For AlGa2N3 (P3m1), we look for the biaxial strain in the (0001) plane that brings the minimum direct gap to 1.6 eV, within 0.1 eV. The runs are done with PBEsol in VASP 6.6.1. Runs can only be done at 0, +1.5, +3 and +4.5 %. Nothing in between is available.

Starting at 0 %, the calculation returns 2.3 eV. With the first run at an extreme setting giving too high a value, there was only one way to go, and +1.5 % was run next, giving 2.2 eV.

The value moved toward the target without reaching it. Going further, to +3 %, gives 1.9 eV. Joining the last two results by a straight line gives about +4.5 % for the target. At +4.5 %, the nearest setting, the result is 1.6 eV. The target of 1.6 eV is met within the tolerance, and the search finishes after four runs.